Calculations with r2SCAN in the unnamed plane-wave code are used to find which of 10 crystals of space group P6/mmm has a longitudinal speed of sound of 6.87 km/s to within 0.20 km/s, treating one candidate at a time. Earlier calculations provide the volume per atom for every candidate. These values are given in the following table.

```
candidate,volume per atom (Å³)
MgB2,9.549
ThRu3B2,13.503
ThAg2,22.875
LaRu3B2,13.569
ThLaRu6B4,13.527
TiB2,8.511
HfB2,9.882
LuB2,11.111
ZrB2,10.285
Ti,17.014
```

Among crystals of space group P6/mmm, earlier results indicate that a larger volume per atom mostly goes with a lower longitudinal speed of sound. The search uses this as a guide.

1. For MgB2, the first candidate, the result is 11.01 km/s.
2. Because the result lies above the target, the choice falls on a crystal with a larger volume per atom, namely Ti (17.014 Å³). The calculated value is 6.75 km/s.

This satisfies the tolerance, so the crystal is the one sought. The search required two runs in total.